### A wanted band gap among crystals that contain boron

Question: which of 11 crystals that contain boron reaches a band gap of 3.392 eV, within 0.200 eV? Candidates are taken one by one and calculated with LDA in SIESTA 5.4.2. These values rest on structures relaxed earlier with PBEsol.

For every candidate the mean atomic mass is known in advance. It is given in the table below.

```
candidate	mean atomic mass (u)
Co3B (Pnma)	46.9
Al2BAs3 (P3m1)	48.3
Li2GaBO4 (C2/m)	19.8
Be3B2O6 (P4_2/mnm)	13.2
AlBPN (Cm)	20.7
NiW2B2 (Immm)	89.6
FeBO3 (R-3c)	22.9
AlBSbAs (P1)	58.6
Al2BN3 (P6_3mc)	17.8
Mg4AlInB12 (Immm)	20.5
GaBSbN (P3m1)	54.1
```

To choose among the candidates, we use what earlier results show for crystals that contain boron: a higher mean atomic mass mostly comes with a smaller band gap.

1. First calculated: Mg4AlInB12, giving 0.000 eV.
2. The result is too low. We move to a crystal with a lower mean atomic mass, Al2BN3 (17.8 u), which gives 4.285 eV.
3. Since the value lies above the target, we take Li2GaBO4, whose mean atomic mass is higher at 19.8 u. Its result is 3.446 eV.

This crystal is the one that was looked for, so the search stops here.